Searching among crystals of space group C2/m for a chosen density

Task: among 14 crystals of space group C2/m, locate one whose density lies within 0.200 g/cm³ of 8.099 g/cm³. Each candidate gets its own PBEsol calculation in VASP.

The table below gives the mean atomic mass, known in advance, for each candidate.

| candidate | mean atomic mass (u) |
|---|---|
| Zr3SiO8 | 35.81 |
| Cs2KLa3S6 | 76.17 |
| FeNiW4B4 | 89.31 |
| ZrTiCo4Si4 | 48.72 |
| La4AlCuO8 | 55.30 |
| NbO2 | 41.63 |
| Ni2Cu2Ru | 69.11 |
| NbZn2AsO7 | 37.33 |
| AlCo2AgO4 | 39.59 |
| Zr2V2ReW | 109.06 |
| Pb2SeS | 131.36 |
| Au3BiTe4 | 163.79 |
| SiGe4 | 63.72 |
| Al3In5P8 | 56.43 |

Among crystals of space group C2/m, a higher mean atomic mass mostly goes with a higher density, according to earlier results. The search uses this to pick candidates.

We start with NbZn2AsO7 and get 4.880 g/cm³. Too low. We pick Cs2KLa3S6 with a higher mean atomic mass of 76.17 u and obtain 4.125 g/cm³. The value for Cs2KLa3S6 drifts away from the target. The mean atomic mass guides the search only in part, and we proceed. Since the value is too low, we try Pb2SeS, which has a higher mean atomic mass (131.36 u). Result: 8.070 g/cm³. This crystal is the one the search looks for, so it stops here.